**Screening point defects in crystals that contain sulfur for a target change in volume per atom**

Target: a change in volume per atom of -1.08 %, within 0.20 %, among 10 point defects in crystals that contain sulfur. Candidates are calculated sequentially with r2SCAN+D3(BJ) in VASP 6.6.1. The candidates and their distance to the site's neighbours, as found in earlier calculations, are as follows.

| candidate | crystal structure | defect | mean distance to neighbours (Å) |
|---|---|---|---|
| ScAgP2S6 | P-31c | Ca-doped, cell of 40 atoms | 2.8017 |
| As2S3 | C2/m | 8.33% Sn | 2.6311 |
| ZrVSe2S2 | P-3m1 | N-doped, cell of 24 atoms | 2.0566 |
| TiMoS4 | P-6m2 | Hf-doped, cell of 24 atoms | 2.4844 |
| TaNbTe2SeS | P3m1 | N-doped, cell of 36 atoms | 2.0303 |
| W4Te5S3 | Pm | 25% Ta | 2.7496 |
| TaWS4 | P-6m2 | Cr-doped, cell of 24 atoms | 2.3521 |
| Hf2Se3S | P3m1 | Zr-doped, cell of 24 atoms | 2.6781 |
| Mo4Se7S | P3m1 | W-doped, cell of 36 atoms | 2.5229 |
| TiPtS4 | P-3m1 | N-doped, cell of 24 atoms | 1.9425 |

Earlier results for point defects in crystals that contain sulfur show that those with a larger distance to the site's neighbours mostly have a larger change in volume per atom, and this guides the choice of the next candidate.

First, W-doped Mo4Se7S is calculated, giving 0.03 %. Too high. The next choice is Cr-doped TaWS4, whose distance to the site's neighbours of 2.3521 Å is smaller, and it yields -0.95 %. The value is close enough to -1.08 %, so this is the crystal required.